Using PBE in the unnamed plane-wave code, we look for the shear strain between [001] and [110] that brings the minimum optical phonon frequency of LiAl3 (Cu3Au type) to 204 cm⁻¹, with a tolerance of 1 cm⁻¹. The available settings are limited to 0, +2.25, +4.5 and +6.75 %.

Starting at 0 %, the result is 208 cm⁻¹.

The value from the first run, made at one end of the range of settings, is too high. The remaining candidates all lie on one side of it. Taking +2.25 % next, we get 205 cm⁻¹. This is close enough to the target, and no further runs are needed.